Search over 16 arsenic-doped crystals that contain silicon for a substitution energy of 2.649 eV, within 0.300 eV. One HSE06 calculation per candidate, run in the unnamed plane-wave code.

The candidates and their changes in volume per atom, as found in earlier calculations, are as follows.

```json
[
  {"candidate": "Hf2Ni2Si3", "crystal structure": "Cmcm", "defect": "As-doped, cell of 28 atoms", "change in volume (%)": 0.6},
  {"candidate": "Nb2WSi3C6", "crystal structure": "P3m1", "defect": "As-doped, cell of 48 atoms", "change in volume (%)": 2.8},
  {"candidate": "Zr3Ti3SiGe2", "crystal structure": "P-62m", "defect": "As-doped, cell of 54 atoms", "change in volume (%)": -0.2},
  {"candidate": "YSi2", "crystal structure": "I4_1/amd", "defect": "As-doped, cell of 30 atoms", "change in volume (%)": 1.2},
  {"candidate": "Si4GeC2", "crystal structure": "R3m", "defect": "As-doped, cell of 42 atoms", "change in volume (%)": 0.2},
  {"candidate": "BeSiN2", "crystal structure": "Pna2_1", "defect": "As-doped, cell of 64 atoms", "change in volume (%)": 3.2},
  {"candidate": "HfNi2Si2", "crystal structure": "I4/mmm", "defect": "As-doped, cell of 45 atoms", "change in volume (%)": 0.4},
  {"candidate": "Pt2Si3", "crystal structure": "P6_3/mmc", "defect": "As-doped, cell of 40 atoms", "change in volume (%)": 0.6},
  {"candidate": "Nb3Si", "crystal structure": "Pm-3n", "defect": "As-doped, cell of 32 atoms", "change in volume (%)": 0.2},
  {"candidate": "Ti6SiGe2", "crystal structure": "P-62m", "defect": "As-doped, cell of 54 atoms", "change in volume (%)": 0.1},
  {"candidate": "Y5Si3", "crystal structure": "P6_3/mcm", "defect": "As-doped, cell of 32 atoms", "change in volume (%)": -0.3},
  {"candidate": "FeSi", "crystal structure": "CsCl type", "defect": "As-doped, cell of 32 atoms", "change in volume (%)": 1.7},
  {"candidate": "Zr5Si3", "crystal structure": "P6_3/mcm", "defect": "As-doped, cell of 32 atoms", "change in volume (%)": 0.0},
  {"candidate": "Hf3Si2", "crystal structure": "P4/mbm", "defect": "As-doped, cell of 30 atoms", "change in volume (%)": 0.1},
  {"candidate": "MgSiO3", "crystal structure": "Pnma", "defect": "As-doped, cell of 40 atoms", "change in volume (%)": 6.4},
  {"candidate": "AlCo2Si2", "crystal structure": "P-3m1", "defect": "As-doped, cell of 45 atoms", "change in volume (%)": 0.5}
]
```

The choice of candidates follows a trend seen earlier for arsenic-doped crystals that contain silicon. Those with a larger change in volume per atom mostly have a higher substitution energy.

The first candidate is As-doped Y5Si3. Its substitution energy comes out as -1.343 eV. To bring the value up, As-doped FeSi is chosen for its larger change in volume per atom (1.7 %). Result: 2.717 eV. This crystal is the one that was looked for, and the search ends.